**Finding the pressure that gives W3MoS8 (P-6m2) a target lattice parameter a**

Here we search for the pressure that brings the lattice parameter a of W3MoS8 (P-6m2) to 3.1277 Å within 0.0020 Å, using PBE+D3(BJ) in GPAW. Keep in mind that runs are possible only at 0, 1.5, 3 and 6 GPa.

The starting run at 0 GPa comes out at 3.1518 Å. The value so far is too high. Since pressure usually shortens the lattice parameters, the next run uses 3 GPa, which gives 3.1272 Å.

This is close enough to 3.1277 Å, so the search is complete after two runs. Interpolated between the runs, exactly 3.1277 Å corresponds to about 2.94 GPa.